# Crystals that contain iron: screening by net spin moment per atom

The question here is which of the 11 crystals that contain iron comes to a net spin moment per atom of 0.73 μB, to within 0.04 μB. Calculations are done one candidate at a time, with LDA in SIESTA 5.4.2. The calculations use structures previously relaxed with a different method, r2SCAN.

Earlier calculations give the following values of density of states near the Fermi level for the candidates:

| candidate | structure | DOS within 0.2 eV of the Fermi level (states/eV per atom) |
|---|---|---|
| FeHO2 | Pmn2_1 | 1.06 |
| BaHfFe2O6 | R32 | 0.54 |
| TiAlFe2 | Heusler | 0.91 |
| FeCo4Ni4 | I4/mmm | 1.07 |
| Mg2FeBr6 | Fm-3m | 0.82 |
| Fe5Ni2Pd2Pt | P4mm | 0.81 |
| MnFeCo2Ni4 | Pmm2 | 1.10 |
| Sr2TaFeO6 | P4/mmm | 0.27 |
| HfFe2PbO6 | R32 | 0.62 |
| Ba2TaFeO6 | P4/mmm | 0.25 |
| Ba2FeF6 | I4/mmm | 0.60 |

Among crystals that contain iron, a higher density of states near the Fermi level has mostly gone with a larger net spin moment per atom in earlier results. The search used this as a guide.

1. Fe5Ni2Pd2Pt is calculated first and gives 1.64 μB.
2. As the result exceeds the target, the next candidate has a lower density of states near the Fermi level. Ba2TaFeO6 (0.25 states/eV per atom) yields 0.40 μB.
3. To bring the value up, a candidate with a higher density of states near the Fermi level is needed. BaHfFe2O6, whose density of states near the Fermi level is 0.54 states/eV per atom, gives 0.74 μB.

That matches 0.73 μB closely enough, so the search stops after three runs.